We search for the biaxial strain in the (001) plane that brings the orbital moment of the most magnetic element of CoPt7 (Fm-3m) to 0.0048 μB, within 0.0008 μB, using LDA calculations in the unnamed code. The available settings are limited to -2, -1, 0, +1 and +2 %.

We start at 0 % and obtain 0.0069 μB. Since the value is too high and one point gives no direction, −1 % is tried next, giving 0.0043 μB. This is within tolerance of the target, 0.0048 μB, and the search ends after two runs. An interpolation between runs gives about −0.81 % for exactly 0.0048 μB.